The question is which of 11 crystals of space group P3m1 has a minimum direct gap of 2.4 eV, within 0.1 eV. To answer it, the minimum direct gap is calculated with G0W0@PBE in ABINIT, one candidate after the other. Before these calculations, all structures were relaxed with r2SCAN. The candidates and their known values of the mean atomic mass are given below.

\begin{tabular}{lr}
\hline
candidate & mean atomic mass (u) \\
\hline
MgZn2O3 & 33.8 \\
MgSnTeSe & 87.4 \\
AlGa2As2P & 57.9 \\
Si3Ge & 39.2 \\
CaZn2O3 & 36.5 \\
Al3AsP2 & 36.3 \\
SrAlSnH & 58.6 \\
Ga3AsP2 & 57.7 \\
In3AsP2 & 80.2 \\
AlInAsP & 61.9 \\
MgPbTeSe & 109.5 \\
\hline
\end{tabular}

Earlier results for crystals of space group P3m1 show that those with a higher mean atomic mass mostly have a smaller minimum direct gap. This guides the choice of candidates. First in line is Al3AsP2, with a calculated value of 3.2 eV. This is too high, so a crystal with a higher mean atomic mass is tried next: SrAlSnH, whose mean atomic mass is 58.6 u. It gives 1.6 eV. Next comes Si3Ge, whose mean atomic mass of 39.2 u is closest to the linear estimate of 47.5 u. Its result is 1.2 eV. Against expectation, Si3Ge gives a value further from the target, so the mean atomic mass is only part of the picture. The search continues. Since the value is too low, we turn to CaZn2O3, with a lower mean atomic mass of 36.5 u. The result is 2.4 eV. The result is close enough to 2.4 eV, so this crystal is the one the search was looking for.